At which pressure does the change in volume per atom of Ti8CN3 (P2/m) reach -4.98 %, to within 0.20 %? We answer this with PBEsol calculations in SIESTA. Keep in mind that runs can be done only at 3, 6, 9 and 12 GPa.

We start at 3 GPa and obtain -1.36 %. Since the first run already used a setting at the edge of the range and gave too high a value, only one direction is left. The run with 9 GPa gives -3.82 %. A straight line through the two latest results hits the target at about 11.8 GPa. The closest setting is 12 GPa, with a result of -4.94 %. That is within the tolerance, which ends the search after three runs.